Sought is the one among 14 crystals of two elements whose volume per atom equals 15.5 Å³ within 0.6 Å³. Each candidate is calculated in turn with PBE using the unnamed plane-wave code. Already available for all candidates is the mean atomic mass, listed here.

| candidate | mean atomic mass (u) |
|---|---|
| Li5Cl3 (Im-3m) | 17.6 |
| Si3As2 (P-3m1) | 46.8 |
| ScC2 (P6_3/mmc) | 23.0 |
| Li2Hg (P-6m2) | 71.5 |
| ZnO (I4_1md) | 40.7 |
| Ge3P4 (Pm-3m) | 48.8 |
| In5P3 (Pm-3m) | 83.4 |
| SnO (WC type) | 67.4 |
| TiPt (CsCl type) | 121.5 |
| Be3Te4 (I-42m) | 76.8 |
| MnSb (CsCl type) | 88.3 |
| ZnC (CsCl type) | 38.7 |
| MnH4 (Fm-3m) | 11.8 |
| MnIn3 (Im-3m) | 99.8 |

Earlier results for crystals of two elements show that those with a higher mean atomic mass mostly also have a larger volume per atom. This guides the choice of candidates.

A first calculation, for MnSb, yields a volume per atom of 19.2 Å³. This is too high, so a crystal with a lower mean atomic mass comes next: SnO, whose mean atomic mass is 67.4 u. It gives 18.9 Å³. The next candidate, Ge3P4, has a lower mean atomic mass (48.8 u), as the last result was too high. It gives 18.4 Å³. For ZnC, chosen for its lower mean atomic mass of 38.7 u after a result that was too high, the calculation gives 10.5 Å³. The last two results, joined by a straight line, point to a mean atomic mass of about 45.1 u. Taking Si3As2 (46.8 u), the closest remaining, gives 18.9 Å³. According to a straight line through the last two results, the target corresponds to a mean atomic mass near 43.5 u. ZnO, whose mean atomic mass of 40.7 u is closest among those left, yields 15.5 Å³. This is the crystal that was looked for, and the search ends here.